# The pressure at which Ti3Bi4O12 (I4/mmm) attains a prescribed band gap

We determine the pressure for which the band gap of Ti3Bi4O12 (I4/mmm) comes to 1.977 eV, within 0.020 eV, by a sequence of calculations with PBEsol in Quantum ESPRESSO. At settings other than 0, 2.5, 5 and 7.5 GPa, no runs could be done.

Starting at 0 GPa, one obtains 1.696 eV. At the outermost setting the first result falls short of the target. The remaining candidates all lie on one side of it, so 5 GPa follows, with the result 1.933 eV. The direction was correct, the step too small. Continuing to 7.5 GPa gives 2.009 eV. The settings 5 GPa and 7.5 GPa are adjacent, and the target of 1.977 eV lies between their results, but neither result falls within the tolerance. The closer of the two is 7.5 GPa, with 2.009 eV. Linear interpolation between them reaches the target at about 6.4 GPa.